The question here is at which share of Co replaced by Mn the volume per atom of ZnCo3F8 (P2/m) reaches 13.01 Å³, within 0.06 Å³. We'll answer it with SevenNet-0 calculations in SevenNet 0.13.0. Keep in mind that the choices are 0, 33.3, 66.7 and 100 %. We can't do a run at any other setting.

At 0 %, the result is 12.20 Å³.

Here the first run already used the outermost setting and landed too low. With only one side left to try, we take 66.7 %, and the result is 13.02 Å³.

That's within the tolerance of the target, so we can stop here.

To hit 13.01 Å³ exactly, interpolation between the runs suggests about 65.9 %.